Let's find which of 14 crystals that contain potassium reaches a density of 3.25 g/cm³, within 0.10 g/cm³. The density of each candidate comes from PBE+U in SIESTA 5.4.2, one at a time.

The mean atomic mass of every candidate is known in advance, so here it is.

```
candidate,structure,mean atomic mass (u)
KNaPdF4,Fmm2,34.93
K2NiF4,I4/mmm,30.41
K2LiFeF6,P-3m1,25.50
K2TaSbO6,Fm-3m,47.69
K2NiF6,Fm-3m,27.88
K2TaNbO6,R3m,44.80
CsKMnF6,F-43m,37.88
K2NiO2,I4/mmm,33.78
KNaCoF4,I4mm,28.14
RbKNiF6,F-43m,33.03
K2TaVO6,Fm-3m,40.61
K2MnF4,I4/mmm,29.88
KNaNiF4,I4mm,28.11
KZnF3,cubic perovskite,32.29
```

We can lean on what is known for crystals that contain potassium. There, those with a higher mean atomic mass have mostly shown a higher density, and this guides the choice. First we calculate K2TaNbO6. The result is 5.65 g/cm³. Too high. We go to a lower mean atomic mass and take K2NiF4, whose mean atomic mass is 30.41 u. That gives 3.25 g/cm³. This result falls within the tolerance, which makes this crystal the one being looked for.